Our question is which of 13 sheets that contain sulfur has an electron affinity equal to 4.48 eV, within a tolerance of 0.07 eV. We answer it by calculating one candidate at a time, with r2SCAN+rVV10 in VASP 6.6.1. The crystal structures used here had previously been relaxed with PBE+D3(BJ). For each candidate, the band gap is known from earlier calculations and is shown below.

<table>
<tr><th>candidate</th><th>form</th><th>band gap (eV)</th></tr>
<tr><td>GeSnS4</td><td>2 layers</td><td>1.115</td></tr>
<tr><td>NiPS3</td><td>single layer</td><td>0.773</td></tr>
<tr><td>Sb2S2IBr</td><td>single layer</td><td>2.081</td></tr>
<tr><td>ZrSnS4</td><td>4 layers</td><td>0.307</td></tr>
<tr><td>TaReS4</td><td>single layer</td><td>1.435</td></tr>
<tr><td>ZrHf2S6</td><td>single layer</td><td>1.489</td></tr>
<tr><td>HfTiSe2S2</td><td>single layer</td><td>0.203</td></tr>
<tr><td>MoS2</td><td>parallel, S over S</td><td>1.668</td></tr>
<tr><td>As2S3</td><td>single layer</td><td>2.272</td></tr>
<tr><td>InS</td><td>turned 180°, S over S</td><td>1.982</td></tr>
<tr><td>Ga2SeS</td><td>4 layers</td><td>1.845</td></tr>
<tr><td>Hf2SeS3</td><td>2 layers</td><td>1.085</td></tr>
<tr><td>ZrSnSe3S</td><td>single layer</td><td>1.064</td></tr>
</table>

Among sheets that contain sulfur, a larger band gap has mostly gone together with a smaller electron affinity in earlier results. This helps us decide which candidate to try next.

To begin with, we calculate GeSnS4 and find an electron affinity of 5.65 eV. Since the value is too high, the next candidate should have a larger band gap. We take InS (1.982 eV) and find 4.50 eV. Since the value lies within the tolerance, this is the crystal we set out to find. In total the search required two runs.